**Screening films with (11-20) faces for a target surface energy**

We look among 13 films with (11-20) faces for one with a surface energy of 0.36 J/m², within 0.06 J/m². The surface energy is calculated for one candidate at a time, with PBEsol in VASP.

Earlier calculations give the mean nearest-neighbour distance of each candidate:

| candidate | crystal structure | film | mean nearest-neighbour distance (Å) |
|---|---|---|---|
| SnPbTeS(11-20) | R3m | 4.3 Å | 2.7181 |
| Al2PN(11-20) | P3m1 | 3.5 Å | 1.9110 |
| Cd4HgTe5(11-20) | R3m | 4.6 Å | 2.7428 |
| MnAlPt(11-20) | P6_3/mmc | 4.3 Å | 2.5725 |
| HfBe2(11-20) | P6/mmm | 3.8 Å | 2.3171 |
| InCuSe2(11-20) | R3m | 4.1 Å | 2.4219 |
| NbMoAs2(11-20) | P-6m2 | 9.5 Å | 2.5198 |
| NaTaN2(11-20) | R-3m | 9.3 Å | 2.0860 |
| LiInTe2(11-20) | P3m1 | 9.0 Å | 2.7020 |
| ZnSe(11-20) | wurtzite | 4.0 Å | 2.3653 |
| GePbC(11-20) | P-3m1 | 5.8 Å | 1.9936 |
| AlIn4As5(11-20) | R3m | 8.5 Å | 2.5680 |
| CdSnBiSb(11-20) | R3m | 4.7 Å | 2.7741 |

Earlier results for films with (11-20) faces show that a larger mean nearest-neighbour distance mostly goes with a lower surface energy. This guides the choice. For InCuSe2(11-20), the first candidate, the surface energy is 0.29 J/m². Below the target, the search moves to a smaller mean nearest-neighbour distance and takes ZnSe(11-20) (2.3653 Å). This gives 0.32 J/m². This is the crystal sought. In total, two runs were made.